I looked for the shear strain between [010] and [100] that gives TiVSi2Ge2 (C2) a mean nearest-neighbour distance of 2.533 Å, allowing 0.001 Å either way. The calculations use r2SCAN in VASP. The available runs cover 0, +1.2, +2.4 and +3.6 % and nothing in between.

Starting at 0 %, I obtain 2.535 Å. My first run used a setting at one end of the available range, and the value came out too high. That left only the settings on one side. I ran +2.4 % next, and it gave 2.530 Å. A straight line through the last two runs reaches the target at about +1.0 %. The nearest setting available is +1.2 %, which gives 2.533 Å. This result meets the target within the tolerance, and three runs were enough.